**Finding the share of Hf replaced by V that gives HfO2 (P4_2/nmc) the wanted lattice parameter a**

We seek the share of Hf replaced by V at which HfO2 (P4_2/nmc) attains a lattice parameter a of 3.5759 Å to within 0.0020 Å, determining it through HSE06 calculations in the unnamed plane-wave code. Only the settings 0, 6.25, 12.5 and 25 % are accessible to the calculations, which restricts the comparison to these points.

At 25 %, the initial calculation yields 3.5332 Å. A value that is too low at the very end of the range leaves only the settings on one side to be tried, and the search accordingly moved to 6.25 %, where the result was 3.5711 Å. Continuing in the same direction, the next run at 0 % returns 3.5764 Å. The result is therefore close enough to the target, and the search concluded after three runs. An interpolation between the runs places the exact value of 3.5759 Å at about 0.59 %.